# Searching crystals of space group Pnma that contain tellurium for a target minimum direct gap

Using VASP 6.6.1 at the PBE level, we looked for a crystal among 8 crystals of space group Pnma that contain tellurium whose minimum direct gap is 1.60 eV, within 0.05 eV, one calculation at a time.

Previous calculations provide the mean nearest-neighbour distance for every candidate, listed below.

| candidate | mean nearest-neighbour distance (Å) |
|---|---|
| Na2Te | 3.12 |
| P2Te3 | 2.56 |
| Sc2PbTe4 | 2.96 |
| AgTe | 2.81 |
| ZnTeO4 | 1.88 |
| TlAgTe | 3.02 |
| Bi2Te3 | 3.00 |
| KNaTe | 3.29 |

Earlier results for crystals of space group Pnma that contain tellurium suggest that the minimum direct gap is mostly larger where the mean nearest-neighbour distance is larger, and the search uses this as a guide. We began with AgTe, which gives 0.34 eV. The result is below the target, so we moved to Na2Te, whose mean nearest-neighbour distance is larger at 3.12 Å. It gives 1.61 eV. This crystal matches the target of 1.60 eV, and the search stops.